### The strain normal to the plane of ZrTiSe4 (P2/m) as a function of biaxial strain in the (100) plane

The aim is to find, by calculation with PBE+D3(BJ) in VASP 6.6.1, the biaxial strain in the (100) plane for which the strain normal to the plane of ZrTiSe4 (P2/m) equals 0.28 % within 0.05 %. Calculations are available at -1, -0.5, +0.5 and +1 % and at no other settings.

We begin at +0.5 %, where the calculation yields -0.26 %. It is known that a crystal that is stretched in a plane usually gets thinner across it. Given a value that is too low, the search turns to -1 %, where the result is 0.53 %. A straight line through the last two runs reaches the target at about -0.53 %. The nearest available setting is -0.5 %, which gives 0.27 %. Here the result agrees with the target of 0.28 % to within the tolerance, and the search closes after three runs.